We want to find, among 9 films that contain copper, one with a work function of 5.32 eV, give or take 0.02 eV. Candidates are calculated one after another with PBEsol in GPAW 26.7.0. From previous calculations, the mean nearest-neighbour distance of each candidate is as follows.

| candidate | crystal structure | film | mean nearest-neighbour distance (Å) |
|---|---|---|---|
| CoCu2(001) | I4/mmm | 5.5 Å | 2.46 |
| Cu2AgSn(100) | Pmn2_1 | 8.9 Å | 2.66 |
| Ti2Cu5Au3(110) | – | 10 Å, Ti at the surface | 2.62 |
| Al3CuAg(11-20) | P3m1 | 6.3 Å | 2.54 |
| TiCuRu2(110) | P4/mmm | 8.7 Å | 2.52 |
| CdCuGe(010) | Ima2 | 6.3 Å | 2.56 |
| Cu2AsCl(11-20) | P3m1 | 10.0 Å | 2.29 |
| Cu2Ag(11-20) | P-3m1 | 4.0 Å | 2.50 |
| TiCuMo2(010) | – | 9 Å, Cu at the surface | 2.55 |

Earlier results for films that contain copper show that those with a larger mean nearest-neighbour distance mostly have a smaller work function, which guides the choice. The first candidate is TiCuMo2(010), and its work function comes out as 4.35 eV. The value falls short of the target, which points to a smaller mean nearest-neighbour distance. The next candidate is Cu2AsCl(11-20), with 2.29 Å, giving 5.32 eV. This is the crystal we were looking for, so the search ends here.